### How we set the density of HfGe2 (Cmcm) by changing the biaxial strain in the (001) plane

We used UPET with PET-OMAD-S to work out which biaxial strain in the (001) plane gave HfGe2 (Cmcm) a density of 10.39 g/cm³, allowing 0.01 g/cm³ either way. Only the settings -1, -0.5, 0, +0.5 and +1 % are admissible for the calculations.

The first run, at 0 %, gave 10.28 g/cm³.

Since stretching a crystal usually lowers its density, and our value was too low, we went to −1 % next. It came out at 10.39 g/cm³.

That met the target. At −1 % we had 10.39 g/cm³, close enough to 10.39 g/cm³, after two runs.